Runs with PBEsol in VASP determine at which strain along [0001] under uniaxial stress the uniaxial stress of LaYO3 (P3m1) comes to 1.999 GPa, within 0.200 GPa. The available settings are limited to -2, -1, +1 and +2 %.

First run at +1 %: 1.029 GPa.

The value so far is too low. Since more stretching needs more tensile stress, the next run uses +2 %, which gives 2.087 GPa.

This meets the target within the tolerance. The search ends after two runs.